Which of 13 crystals of three elements has a band gap of 3.47 eV, within 0.20 eV? To answer this, r2SCAN+rVV10 calculations are run in the unnamed plane-wave code on one candidate after another.

The mean atomic mass of every candidate is already known and is listed in the following table.

| candidate | structure | mean atomic mass (u) |
|---|---|---|
| BaTiO3 | cubic perovskite | 46.6 |
| LiBH4 | P6_3mc | 3.6 |
| YCuF4 | I-4 | 38.1 |
| BaTiO3 | R3m | 46.6 |
| GeSb4Te7 | P-3m1 | 121.1 |
| LaAlO3 | R-3c | 42.8 |
| Cs2TlF3 | P-6m2 | 87.9 |
| HfTeS | P3m1 | 112.7 |
| MgCO3 | R-3c | 16.9 |
| SnClF | Pnma | 57.7 |
| CsPbBr3 | cubic perovskite | 116.0 |
| Al2SiO5 | Pnnm | 20.3 |
| Mg3PbO4 | Pm | 43.0 |

Earlier results for crystals of three elements indicate that a higher mean atomic mass mostly goes together with a smaller band gap. The choice of candidates was based on this.

1. For LiBH4, the first candidate, the band gap is 7.24 eV.
2. This is too high, so a crystal with a higher mean atomic mass is tried next: SnClF, whose mean atomic mass is 57.7 u. It gives 3.61 eV.

The result agrees with the target of 3.47 eV within the tolerance, and the search among the crystals ends here.